Take NbWP2Br2 (P-6m2). We change its biaxial strain in the (0001) plane until the volume per atom is 19.11 Å³, within 0.04 Å³. The calculations are rev-vdW-DF2, done in VASP. Nothing between the listed points is computed. The available settings are -1.6, -0.8, 0, +0.8 and +1.6 %.

We start at +1.6 %. The result is 19.75 Å³. The value came out too high. What we know is that stretching a crystal usually gives it more volume. So +0.8 % is the sensible next step. It gives 19.54 Å³. Use the last two points for a linear estimate. That gives about -0.84 %. The available setting nearest to it is -0.8 %, with 19.13 Å³. This is close enough to 19.11 Å³. We are done, after three runs.